**Matching a target electron affinity among films with (110) faces that contain fluorine**

Which of 10 films with (110) faces that contain fluorine had an electron affinity of 0.83 eV, to within 0.08 eV, was determined by calculating one candidate at a time with r2SCAN in the unnamed plane-wave code. Before the search, the band gap of each candidate was known from earlier calculations. The values were these.

```
candidate       crystal structure    film  band gap (eV)
SrGeF6(110)                 Fm-3m  14.9 Å            5.7
Cs2YAgF6(110)               Fm-3m  13.3 Å            3.2
LiF(110)                rock salt  12.9 Å            7.0
K2NaAlF6(110)               Fm-3m   8.6 Å            6.3
Cs3AlF6(110)                Fm-3m   9.8 Å            5.8
Li2VO2F(110)                 C2/m   7.9 Å            0.6
SrF2(110)                fluorite   8.2 Å            6.4
La2SeNF(110)                 C2/m  11.4 Å            2.3
HfNF(110)            half-Heusler  16.3 Å            3.6
Cs2TlMoF6(110)              Fm-3m  10.1 Å            1.3
```

Among films with (110) faces that contain fluorine, a larger band gap had mostly gone with a smaller electron affinity in earlier results, and the candidates were chosen accordingly.

1. The search started with SrGeF6(110), for which the result was 2.54 eV.
2. The value lay above the target. SrF2(110), with a larger band gap of 6.4 eV, was calculated next and gave 0.55 eV.
3. From the last two results, a straight line gave a band gap of roughly 6.3 eV for the target. K2NaAlF6(110), with 6.3 eV, was nearest among those left and gave 1.58 eV.

The search was stopped at this point. Judged by the results and by the rule behind the search, the crystal sought should have had a band gap from 6.3 eV to 6.4 eV. None of the untried candidates lay within these bounds. The closest value recorded, 0.55 eV, belonged to SrF2(110).